For SiC (R3m), we look for the shear strain between [0001] and [1-100] that brings the band gap to 1.509 eV, allowing a tolerance of 0.020 eV. Each run is a PBEsol calculation in Quantum ESPRESSO. Keep in mind that runs are possible at 0, +1.12, +2.25 and +3.38 % and at no other settings.

At 0 %, the first calculation yields 1.614 eV. Too high at the first, end-of-range setting. That leaves settings on one side only. The next, +1.12 %, gives 1.541 eV. Since the last step went the right way without going far enough, we take +3.38 %, further along. It yields 1.360 eV. With the target between the results at +1.12 % and +3.38 %, the next setting is +2.25 %, which lies between them. There the value is 1.452 eV. The search ends without a matching setting. The settings +1.12 % and +2.25 % are neighbours, and the target of 1.509 eV lies between their results, but neither result falls within the tolerance. The closer of the two is +1.12 %, with 1.541 eV. A straight line between the two results would reach the target at about +1.5 %.